Finding the share of Zr replaced by Ta that gives ZrC (rock salt) a target volume per atom

At which share of Zr replaced by Ta does the volume per atom of ZrC (rock salt) come to 11.37 Å³, within 0.09 Å³? Calculations with PBEsol in VASP 6.6.1 answer this. No values are stored for settings other than 0, 25, 50, 75 and 100 %.

Starting at 25 % gives a value of 12.22 Å³. At this point the value is too high. To find out which way to go, a run at 0 % is added, and it gives 12.74 Å³. Following a straight line through the last two points, the target should be reached near 66 %. At 75 %, the closest available setting, the result is 11.33 Å³. Since this lies within the tolerance of the target, no further runs are needed.